Here we search among 15 crystals that contain aluminium for a crystal with a refractive index of 2.6, give or take 0.1. Each candidate is calculated separately with PBEsol in VASP.

Before we start, it helps to look at what earlier calculations tell us. The following table gives the band gap for each candidate.

```
candidate	band gap (eV)
Al6WO12 (R-3)	3.1
AlIn3O6 (R3)	1.7
KAlC2O6 (R-3)	4.6
AlAsO4 (P3_221)	4.0
Al2GaF9 (P-3m1)	6.2
AlH3 (Fd-3m)	3.0
ZnAlPS (R3m)	2.0
GaAl3N4 (P-4m2)	3.1
TaAlPb2O6 (Fm-3m)	2.6
Al4As3P (Cm)	1.6
KAlSiO4 (P6_3)	4.5
Al3As2N (Cmc2_1)	1.5
CdAl2O4 (spinel)	2.7
La2ScAlO6 (I4/m)	3.5
Y2AlGaO6 (R-3)	5.0
```

For crystals that contain aluminium, earlier results suggest that a larger band gap usually goes together with a lower refractive index. This gives us a useful hint about which candidate to try next.

We begin with CdAl2O4, whose refractive index comes out as 1.9.

The result is too low. Following our rule, we turn to Al3As2N, which has a smaller band gap of 1.5 eV, and obtain 3.1.

From a linear estimate based on the last two results, the target lies at a band gap of about 2.0 eV. Among those left, ZnAlPS is nearest (2.0 eV) and gives 2.7.

That is close enough to 2.6, which makes this crystal the one we wanted. We needed three runs to find it.